To find which of 12 crystals of space group Immm had a formation energy of -0.88 eV/atom (tolerance 0.07 eV/atom), I calculated the formation energy candidate by candidate using VASP 6.6.1 with PBEsol.

Values of mean nearest-neighbour distance for all candidates were available from earlier calculations, as follows:

```
candidate  mean nearest-neighbour distance (Å)
RuP2                                     2.364
Rb2CdICl3                                2.802
Sc2InN3                                  2.225
ZrMo2N3                                  2.150
Zr2HfC3                                  2.318
Ru3SiO8                                  1.851
Ag2Mo                                    2.665
Pb3SeS2                                  2.956
Hf2GeO6                                  2.110
Li9BiSb2                                 2.817
Zn3Tl                                    2.678
CrGe2Se2S                                2.606
```

I relied on a trend seen in earlier results for crystals of space group Immm: a larger mean nearest-neighbour distance mostly came with a higher formation energy.

1. My first pick was Pb3SeS2, with a result of -0.54 eV/atom.
2. Too high, so I moved to a smaller mean nearest-neighbour distance and tried Li9BiSb2, whose mean nearest-neighbour distance is 2.817 Å. The result was -0.62 eV/atom.
3. A straight line through the last two results put the target at a mean nearest-neighbour distance of about 2.365 Å. Of the crystals left, RuP2 came nearest (2.364 Å), and it gave -0.30 eV/atom.
4. The step to RuP2 led away from the target, against expectation, so the mean nearest-neighbour distance did not tell the whole story. The search continued. Since the value was too high, I went for ZrMo2N3, with a smaller mean nearest-neighbour distance of 2.150 Å. It came out at -0.85 eV/atom.

Since that was close enough to -0.88 eV/atom, this crystal was the one sought.